We looked for the biaxial strain in the (001) plane that brings the density of EuGa2Se2S2 (Pm) to 4.78 g/cm³ (tolerance 0.02 g/cm³), calculating with PET-OMat-S in UPET. Calculations can only be run at the following settings: -1.5, 0, +1.5 and +3 %.

We started at +3 %, which gives 4.58 g/cm³. Stretching a crystal usually lowers its density, as is well established. With the value too low, the search moves to 0 % and obtains 4.79 g/cm³. Close enough to 4.78 g/cm³, so the search is complete.